Using the unnamed code with r2SCAN, we determined which biaxial strain in the (0001) plane brings the density of AlGa2Sb2As (P3m1) to 4.911 g/cm³, allowing a deviation of 0.007 g/cm³. Runs are available at 0, +0.5, +1 and +1.5 % and at no other settings.

The initial setting of +0.5 % results in 4.928 g/cm³. The current value is too high. As stretching a crystal usually lowers its density, the appropriate next setting is +1.5 %, and this yields 4.854 g/cm³.

As the target falls between the results for +0.5 % and +1.5 %, the next run was placed at +1 %. The value obtained is 4.891 g/cm³. Neither +0.5 % nor +1 %, which are neighbours among the available settings, gives a result within the tolerance, although the target of 4.911 g/cm³ lies between the two. The closer is +0.5 %, at 4.928 g/cm³. A straight-line estimate between the two results places the target at approximately +0.73 %.